### Which biaxial strain in the plane normal to [001] gives the wanted pressure for Ge2Sb2Te5 (P-3m1)

The question was which biaxial strain in the plane normal to [001] brings the pressure of Ge2Sb2Te5 (P-3m1) to 0.9 GPa, give or take 0.1 GPa. I answered it with r2SCAN+rVV10 runs in the unnamed code. We can only run it at -1.66, -1.15, -0.76, -0.62 and +3.12 %.

I began with a run at -0.76 %. It came out at 0.4 GPa. So far the value is too low. Since stretching a crystal lowers the pressure in it, the next setting should be -1.15 %. It gives 0.6 GPa. From the last two runs, a linear estimate gives roughly -1.73 %. So I ran -1.66 %, the nearest setting. That gave 0.9 GPa. This lies within the tolerance of the target. The search took three runs.

Below is each run I described, in the same order.

| strain (%) | pressure (GPa) |
|---|---|
| -0.76 | 0.4 |
| -1.15 | 0.6 |
| -1.66 | 0.9 |